### Finding the biaxial strain in the (0001) plane that gives Zr3Hf2CN4 (R-3m) a chosen mean nearest-neighbour distance

We want to find the biaxial strain in the (0001) plane at which Zr3Hf2CN4 (R-3m) has a mean nearest-neighbour distance of 2.292 Å, give or take 0.001 Å. To do so, we run calculations with PET-MAD-S 1.6 in UPET 0.3.1. Only the following settings can be computed: -1, -0.5, 0, +0.5 and +1 %.

We begin at 0 %, which gives 2.288 Å.

The value so far is too low. Since stretching a crystal usually moves its atoms apart, the next setting to try is +0.5 %, on the side this points to. It gives 2.292 Å.

This is close enough to the target of 2.292 Å, so the search stops after two runs.